# Adjusting biaxial strain in the (0001) plane to reach a chosen volume per atom in Al2GaInN4 (P3m1)

At which biaxial strain in the (0001) plane does the volume per atom of Al2GaInN4 (P3m1) come to 12.180 Å³, within 0.040 Å³? Calculations with PBE, run in VASP 6.6.1, are used to settle this. Calculations are limited to a fixed set of settings, namely -2, -1, 0, +1 and +2 %.

The search begins at +2 %, where the calculation gives 12.566 Å³.

The value obtained so far is too high. Because stretching a crystal usually gives it more volume, the search moves to 0 %, which gives 12.202 Å³.

With this, the target of 12.180 Å³ is met within the tolerance, and no further runs are needed.